Among 9 crystals that contain copper, one with an effective electron mass of 0.41 mₑ is sought. The tolerance is 0.01 mₑ. Calculations use WC in GPAW 26.7.0 and cover one candidate per run. The calculations used structures relaxed earlier with r2SCAN. For each candidate, the minimum direct gap was calculated earlier. The table below collects these values.

| candidate | structure | minimum direct gap (eV) |
|---|---|---|
| CuCNO | P6_3mc | 1.5 |
| Y2CuAgO4 | P-6m2 | 2.3 |
| Al2CuAgO4 | P-6m2 | 2.0 |
| CuBSeS | P-4 | 1.5 |
| Cu2GePbS4 | I-4 | 1.0 |
| Ga2CuAgO4 | P-6m2 | 1.1 |
| CuAgBi2O4 | P-6m2 | 1.3 |
| Sc2CuAgO4 | P-6m2 | 2.3 |
| InCu2BTe4 | I-4 | 0.6 |

Among crystals that contain copper, a larger minimum direct gap mostly goes with a larger effective electron mass. Earlier results show this. The search uses it as a guide. The first candidate is Al2CuAgO4. Its effective electron mass comes out as 0.72 mₑ. The value lies above the target. So the next candidate should have a smaller minimum direct gap. CuAgBi2O4 is chosen, at 1.3 eV. Its result is 0.41 mₑ. The calculation for CuAgBi2O4 gives 0.41 mₑ. The target is met after two runs.